I looked for the share of Zr replaced by Ti that brings the volume per atom of ZrO2 (P4_2/nmc) to 10.59 Å³, within 0.07 Å³, using PBEsol in VASP. Only 0, 25, 50, 75 and 100 % are available as settings for the runs, so intermediate values can't be checked directly.

I started at 75 % and got 10.12 Å³. That falls short of the target. To find the direction, the second run is at 100 %, giving 9.67 Å³. From the last two runs, a linear estimate gives about 49 %. The next run is at 50 %, the closest setting available, and it gives 10.63 Å³. Good enough, as it's inside the tolerance, and the search ends there.